## Searching crystals that contain tungsten for a chosen minimum direct gap

Here we have 10 crystals that contain tungsten. We want one whose minimum direct gap is 0.87 eV, give or take 0.03 eV. The runs use PBE+D3(BJ) in GPAW, one candidate at a time.

Earlier calculations give the volume per atom of each candidate. The table below lists them.

| candidate | structure | volume per atom (Å³) |
|---|---|---|
| WMo3S8 | Imm2 | 17.3 |
| W3MoTe4Se4 | Cm | 21.9 |
| WMoTe4 | Cm | 24.2 |
| WSeS | P6_3mc | 18.5 |
| WMoSe4 | P-3m1 | 19.7 |
| W2SeS3 | Pmm2 | 18.0 |
| W3MoS8 | P-6m2 | 17.4 |
| W3MoS8 | R3m | 17.3 |
| W4Se5S3 | Pm | 18.9 |
| W2TeS3 | Pmc2_1 | 19.2 |

We choose the next candidate with a rule from earlier results. For crystals that contain tungsten, the minimum direct gap is mostly smaller when the volume per atom is larger.

We start with W3MoS8 (P-6m2). The result is 1.48 eV. Too high. We need a larger volume per atom, so we take W3MoTe4Se4 (21.9 Å³). It gives 0.85 eV. The result is close enough to 0.87 eV, and the search stops here.